### Finding a crystal with a given volume per atom among crystals of space group R3m

The question was which of 10 crystals of space group R3m has a volume per atom of 27.4 Å³, within 0.7 Å³. The volume per atom was calculated with PET-OMAD-S in UPET 0.3.1, for one candidate at a time. Known values of the mean atomic mass for all candidates are listed below.

| candidate | mean atomic mass (u) |
|---|---|
| Ga5Sb3As2 | 86 |
| Al4SbAsP2 | 46 |
| Cd4Te3Se | 114 |
| VMo2Si2N5 | 37 |
| CdGeSbP | 84 |
| In4As3P | 89 |
| In2BiSb | 140 |
| B4Sb2AsP | 49 |
| AlTlPN | 69 |
| MgZn3SeS3 | 49 |

For crystals of space group R3m, a higher mean atomic mass has been found in earlier results to go mostly with a larger volume per atom. The choice was guided by this.

The first candidate taken was Ga5Sb3As2, and its volume per atom came out as 26.2 Å³. To bring the result up, Cd4Te3Se was taken next, as its mean atomic mass of 114 u is higher. It gave 32.7 Å³. A linear estimate from the last two results places the target at a mean atomic mass of about 91 u. The nearest remaining candidate is In4As3P, at 89 u, which gave 27.5 Å³. The target of 27.4 Å³ is met within the tolerance, so this crystal is the one that was sought.